Screening crystals that contain molybdenum by their mean nearest-neighbour distance

The goal is a mean nearest-neighbour distance of 2.417 Å, within 0.030 Å, found among 15 crystals that contain molybdenum. The mean nearest-neighbour distance of each candidate is calculated in turn with LDA in CP2K.

Already known for all candidates is the mean atomic mass, listed below.

```
candidate           mean atomic mass (u)
MoTe2 (P6_3/mmc)                     117
YInMoGeS8 (I-4m2)                     52
MoTeSe (Cm)                          101
MoSnS4 (Cm)                           57
Mo2TeS3 (P-6m2)                       69
VMoGe4 (Cmme)                         73
Mo4Te3Se3S2 (P3m1)                    89
MnMoH (P3m1)                          51
ZrAlMoN3 (I4mm)                       43
TiMoSnC (Pmm2)                        69
MoBiBr (P-6m2)                       128
MoSi2 (P6_222)                        51
MoSnO5 (Amm2)                         42
MoAs (NiAs type)                      85
CrMoS4 (P-6m2)                        46
```

Earlier results for crystals that contain molybdenum show that those with a higher mean atomic mass mostly have a larger mean nearest-neighbour distance. We use this to choose the next candidate.

We start with MoTe2 and get 2.709 Å.

The result is too high. We move to Mo4Te3Se3S2, whose mean atomic mass is lower at 89 u, and get 2.526 Å.

The linear estimate is a mean atomic mass of about 72 u. VMoGe4, whose mean atomic mass is 73 u, comes nearest and gives 2.618 Å.

This time the mean atomic mass misled, and the result for VMoGe4 moved away from the target. The search goes on. Since the result is too high, we turn to YInMoGeS8, which has a lower mean atomic mass (52 u). It gives 2.273 Å.

Drawing a straight line through the last two results, the target should lie near a mean atomic mass of 61 u. The closest remaining candidate is MoSnS4 (57 u), which gave 2.421 Å.

This is the crystal we were looking for, so the search stops here.